This exercise looks for a band gap of 1.5 eV, within 0.1 eV, among 10 crystals that contain germanium. Candidates are run one after the other with PBEsol in VASP. The table below lists the mean nearest-neighbour distance of each candidate from earlier calculations.

| candidate | structure | mean nearest-neighbour distance (Å) |
|---|---|---|
| Si2Ge3Sn3 | Cm | 2.52 |
| HfNbSiGe | Pmm2 | 2.64 |
| SiGeO4 | I4_1/amd | 1.67 |
| Ti2GeSnO8 | Immm | 1.93 |
| CoNi3GePb | P3m1 | 2.39 |
| Si6GeSnO16 | Immm | 1.79 |
| MgAg2GeS4 | I-42m | 2.33 |
| Tl2Ge2Br3Cl3 | P-4m2 | 2.82 |
| Si3Ge3PbC | P3m1 | 2.25 |
| Pt4Si3Ge | Pm | 2.43 |

Earlier results for crystals that contain germanium show that those with a larger mean nearest-neighbour distance mostly have a smaller band gap. This guides the choice of the next candidate. The search begins with Si2Ge3Sn3, which gives 0.0 eV. The value is too low. Ti2GeSnO8, with a smaller mean nearest-neighbour distance of 1.93 Å, comes next and gives 1.5 eV. With this result the target of 1.5 eV is met, and the search among the crystals is complete.